**Selecting from crystals that contain aluminium by longitudinal speed of sound**

The task is to find, among 12 crystals that contain aluminium, a crystal with a longitudinal speed of sound of 5.173 km/s within 0.090 km/s. We use PBEsol in VASP and treat the candidates one by one. Each candidate comes with a known mean atomic mass, listed here.

```
candidate,structure,mean atomic mass (u)
Al2Mo,P6/mmm,50.0
AlAgO2,I-42d,41.7
AlBSbN,R3m,43.4
Al4Pt,I4/mmm,60.6
Al3GaSbAs2P,Pm,56.7
Sc3AlInN5,Cm,34.7
Al3AsP2,I-4m2,36.3
ZrAl,P4/mmm,59.1
Sc2AlInN4,P3m1,36.0
Al3GaSb3As,Amm2,73.9
ScAlInBP4,Cm,40.2
Al2GaP2N,Cm,33.3
```

The choice of the next candidate follows a trend seen in earlier results for crystals that contain aluminium: a higher mean atomic mass mostly comes with a lower longitudinal speed of sound. A first calculation, for Al3AsP2, returns 7.024 km/s. This result is too high, so we turn to a crystal with a higher mean atomic mass: Al3GaSbAs2P, whose mean atomic mass is 56.7 u. It gives 5.500 km/s. Drawing a straight line through the two latest results, we expect the target at a mean atomic mass of roughly 61.1 u. Al4Pt, with 60.6 u, lies nearest among the rest. It yields 5.202 km/s. With this crystal the search reaches its goal. It takes three runs in all.